Which of 11 crystals that contain silicon has a band gap of 0.843 eV, within 0.200 eV? To answer this, we calculate the band gap of one candidate after another with PBE in GPAW 26.7.0. The geometries were not optimized anew: they had been relaxed beforehand with PBEsol.

The table below gives the mean atomic mass of every candidate, which is known beforehand.

```
candidate	structure	mean atomic mass (u)
BaSi2	P6/mmm	64.5
Hf2TiSi3O12	P2	37.8
TiPdSi	half-Heusler	60.8
La2CuPdSi4	Amm2	70.0
ZnCu2SiS4	I-4	43.6
Hf2SiSnO8	Pmmm	52.6
PtSi5SnC5	P3m1	42.9
NaGaSiGeO6	C2	28.9
Ta2NbSi6	C222	69.3
Si2SnPbC2	Cm	67.7
HfSiO4	P2	45.1
```

The choice is guided by a tendency seen in earlier results for crystals that contain silicon: a higher mean atomic mass mostly goes with a smaller band gap.

1. For BaSi2, the first candidate, the band gap is found to be 0.000 eV.
2. Since the value is too low, the next candidate should have a lower mean atomic mass. We choose TiPdSi (60.8 u), which gives 0.808 eV.

This meets the requirement, and the search is complete after two runs.